Finding the biaxial strain in the (001) plane that gives HfTiO4 (P2_1) a desired mean nearest-neighbour distance

We want to find the biaxial strain in the (001) plane at which HfTiO4 (P2_1) has a mean nearest-neighbour distance of 2.0071 Å, to within 0.0010 Å, using PET-OMat-S calculations in UPET 0.3.1. Calculations are available only at the following settings: -1.6, -0.8, 0, +0.8 and +1.6 %.

The first run, at +0.8 %, gives 2.0004 Å. The value so far is too low. Since stretching a crystal usually moves its atoms apart, the next setting to try is +1.6 %, which gives 2.0074 Å. The result lies within the tolerance of the target value, so no further runs are needed. Exactly 2.0071 Å would correspond, by interpolation between the runs, to about +1.566 %.